## Search for a target minimum direct gap among crystals of space group Cm

Which of 11 crystals of space group Cm has a minimum direct gap of 3.21 eV, within 0.10 eV? To answer this, the minimum direct gap is calculated for one candidate at a time with PBEsol in SIESTA.

For all candidates, the mean atomic mass is known already, as listed here.

```
candidate	mean atomic mass (u)
Si4Ge5Sn	59
Zr3Ti2Pb5O15	66
Ga4InAs2P3	64
Si2Ge2Sn	64
YAs3O8	37
Cd4TeSe3	102
LaAs3O8	41
Si3Ge2	46
ScAl3O6	22
MgAl4GeN6	24
Mn2CuBiSe4	87
```

Guided by earlier results for crystals of space group Cm, in which a higher mean atomic mass mostly came with a smaller minimum direct gap, the search picks its candidates accordingly.

The first candidate is Zr3Ti2Pb5O15, with a calculated minimum direct gap of 2.66 eV.

Because the last result is too low, Si4Ge5Sn is chosen next for its lower mean atomic mass, 59 u. It yields 0.61 eV.

Against expectation from the mean atomic mass, the value for Si4Ge5Sn lies further from the target. Other factors evidently play a part, and the search continues. Because the last result is too low, ScAl3O6 is chosen next for its lower mean atomic mass, 22 u. It yields 4.23 eV.

According to a linear estimate from the last two results, the target corresponds to a mean atomic mass of about 32 u. The nearest remaining candidate is YAs3O8, at 37 u, which yields 1.77 eV.

From a straight line through the two latest points, a mean atomic mass of about 28 u is expected to meet the target. Next comes MgAl4GeN6, whose mean atomic mass of 24 u is the closest available, with a result of 3.23 eV.

That crystal meets the target of 3.21 eV, and the search stops here.